Matching a wanted volume per atom within crystals that contain phosphorus

PBEsol calculations in VASP, one candidate at a time, seek a volume per atom of 17.659 Å³ (within 0.400 Å³) among 9 crystals that contain phosphorus.

The candidates, with their known mean atomic mass:

\begin{tabular}{lrr}
\hline
candidate & structure & mean atomic mass (u) \\
\hline
Pb3BPO3 & P6\_3/mmc & 88.9 \\
In3AgP2Se2 & P-4m2 & 84.0 \\
In4BiSbP2 & R3m & 106.5 \\
Al3BiAsP & Imm2 & 66.0 \\
ZnCd5As2P2 & Cmmm & 83.9 \\
Ca12Bi2Sb3PO3 & Fmm2 & 64.0 \\
Al2InP3 & Cm & 43.6 \\
LuPO4 & P2\_1/c & 45.0 \\
RbPTeH2O3 & Cm & 36.8 \\
\hline
\end{tabular}

Earlier results for crystals that contain phosphorus show that a higher mean atomic mass mostly goes with a larger volume per atom. This guides the choice among the candidates.

Starting with Ca12Bi2Sb3PO3 gives 24.641 Å³.

Too high, hence a lower mean atomic mass. RbPTeH2O3, at 36.8 u, gives 17.349 Å³.

The value falls inside the tolerance, so the search stops with this crystal.